The aim is to find the biaxial strain in the (001) plane at which the volume per atom of AlIn3N4 (Pm) comes to 14.43 Å³, within 0.05 Å³. Calculations with r2SCAN in VASP 6.6.1 are used for this. Calculations are possible at -3, -1.5, 0, +1.5 and +3 % and at no other settings.

Starting at 0 %, the result is 14.18 Å³. It is known that stretching a crystal usually gives it more volume. With the current value too low, this points to +1.5 % as the next setting, which gives 14.43 Å³. The target is 14.43 Å³, and this result falls within the tolerance. The search ends after two runs.